This search goes through 13 crystals that contain magnesium to find one with a formation energy of -1.44 eV/atom, within 0.06 eV/atom. The formation energy is calculated with PBEsol in VASP, one candidate at a time.

Before we start, let's look at the volume per atom of each candidate, as found in earlier calculations.

```json
[
  {"candidate": "Mg3Ge", "structure": "P6_3/m", "volume per atom (Å³)": 20.4},
  {"candidate": "MgCd3O4", "structure": "P-4m2", "volume per atom (Å³)": 15.1},
  {"candidate": "MgTiBi2O6", "structure": "R-3", "volume per atom (Å³)": 12.2},
  {"candidate": "Mg5ZnAl4N8", "structure": "P1", "volume per atom (Å³)": 11.1},
  {"candidate": "MgZn2S3", "structure": "C222", "volume per atom (Å³)": 20.3},
  {"candidate": "LuMgNO", "structure": "P4/mmm", "volume per atom (Å³)": 11.8},
  {"candidate": "Mg4AgPd3Sb4", "structure": "P-43m", "volume per atom (Å³)": 21.0},
  {"candidate": "MgCdSe2", "structure": "Cm", "volume per atom (Å³)": 27.1},
  {"candidate": "Li2MgC2O6", "structure": "R-3", "volume per atom (Å³)": 9.1},
  {"candidate": "MgGeO3", "structure": "R-3c", "volume per atom (Å³)": 10.8},
  {"candidate": "MgCu2SiSe2S2", "structure": "Fmm2", "volume per atom (Å³)": 19.8},
  {"candidate": "Mg2InAgSe4", "structure": "I-42m", "volume per atom (Å³)": 26.7},
  {"candidate": "MgZnCd2O4", "structure": "Cm", "volume per atom (Å³)": 14.0}
]
```

Among crystals that contain magnesium, those with a larger volume per atom have mostly shown a higher formation energy in earlier results. That rule guides the choice here.

To start, we calculate MgZnCd2O4 and obtain -1.52 eV/atom. That falls short, so the next candidate is MgCd3O4, with a larger volume per atom of 15.1 Å³. Its result is -1.42 eV/atom. This is the crystal we were looking for, so the search is finished.